Target density for MgCu2 (cubic Laves): search over the pressure

Sought is the pressure at which MgCu2 (cubic Laves) has a density of 6.336 g/cm³ (within 0.040 g/cm³). Calculations with SevenNet-0 in SevenNet are used for this. Runs may be carried out at 0, 5, 10 and 15 GPa, and at no other settings.

First, 0 GPa is tried. This gives 5.803 g/cm³. Because pressure raises the density, a value that is too low indicates on which side the next setting should lie. The setting 5 GPa was taken and yielded 6.092 g/cm³. Linear estimation from the last two runs points to about 9.2 GPa, so 10 GPa is used as the nearest setting. This yields 6.342 g/cm³. The result lies close enough to the target, and no further runs are needed. In total, three runs were made.